The aim is to find, among 10 crystals of space group R3c that contain sulfur, a crystal whose volume per atom comes to 19.667 Å³ within 0.080 Å³. The volume per atom of one candidate at a time is calculated with MACE-MPA-0 in MACE 0.3.16.

The table below gives the mean atomic mass of each candidate, which was already known before the search began.

| candidate | mean atomic mass (u) |
|---|---|
| Ag3AsS3 | 70.7 |
| NbAgS3 | 59.4 |
| AlInS3 | 47.6 |
| Li3BiS3 | 46.6 |
| ZnSiS3 | 37.9 |
| TaAgS3 | 77.0 |
| LiNbS3 | 39.2 |
| LiTaS3 | 56.8 |
| GaInS3 | 56.1 |
| VAgS3 | 51.0 |

Since earlier results for crystals of space group R3c that contain sulfur show that those with a higher mean atomic mass mostly also have a larger volume per atom, the mean atomic mass served as a guide in choosing the next candidate.

1. The search starts with Ag3AsS3, whose volume per atom comes out at 22.352 Å³.
2. The result is too high. A crystal with a lower mean atomic mass is chosen next, namely AlInS3, with 47.6 u, and the calculation gives 19.844 Å³.
3. According to a linear estimate based on the last two results, a mean atomic mass of about 46.0 u should meet the target. Of the remaining candidates, Li3BiS3 lies closest at 46.6 u, and the calculation returns 20.499 Å³.
4. The result for Li3BiS3 moved away from the target, against the rule of thumb, which shows that the mean atomic mass is not all that matters. The search continues from here. To bring the value down, the search turns to LiNbS3, which has a lower mean atomic mass of 39.2 u. Its result is 19.632 Å³.

This crystal is the one that was looked for, and the search stopped here.